### Picking out one of the crystals of space group I-4m2 by its volume per atom

Suppose we want a crystal with a volume per atom of 30.0 Å³, give or take 0.9 Å³, among 13 crystals of space group I-4m2. We calculate the volume per atom of the candidates one by one with PBE, using the unnamed code.

To guide the search, we can use the mean atomic mass of each candidate, which is already known and given in the table.

| candidate | mean atomic mass (u) |
|---|---|
| Nb8H | 82.70 |
| Al2InAs3 | 65.59 |
| InP | 72.90 |
| BAs | 42.87 |
| Cd2Hg3Se5 | 122.14 |
| Cd2HgTe3 | 134.70 |
| Ga2InP3 | 57.86 |
| AgCl | 71.66 |
| Ga2InN3 | 49.38 |
| Cd3Hg2Te5 | 137.64 |
| GeSb2Te4 | 118.08 |
| Al2Ga3Sb5 | 87.19 |
| Ga2InAs3 | 79.84 |

Earlier results for crystals of space group I-4m2 show that those with a higher mean atomic mass mostly have a larger volume per atom. We used this to guide our choice of candidates.

We begin the search with Cd3Hg2Te5 and obtain a volume per atom of 36.5 Å³.

That is too high. The next candidate should have a lower mean atomic mass, so we choose GeSb2Te4, with 118.08 u, and obtain 32.4 Å³.

The result is above the target. Following the rule of thumb, we turn to a lower mean atomic mass and try Al2Ga3Sb5 (87.19 u), which gives 30.1 Å³.

With this result the crystal meets the requirement, and the search stops.